For CoPt (P4/mmm), the pressure is sought at which the volume per atom equals 12.79 Å³, with a tolerance of 0.04 Å³. The values are obtained from calculations with PET-OMat-S in UPET 0.3.1. For this purpose, computations are limited to the values 0, 1.5, 3, 4.5 and 6 GPa.

The first run, at 6 GPa, gives 12.66 Å³.

It is known that pressure lowers the volume per atom. As the value at this stage is too low, the search proceeds to 4.5 GPa, which gives 12.76 Å³.

This result meets the target of 12.79 Å³: at 4.5 GPa, the value is 12.76 Å³. The search required two runs in total.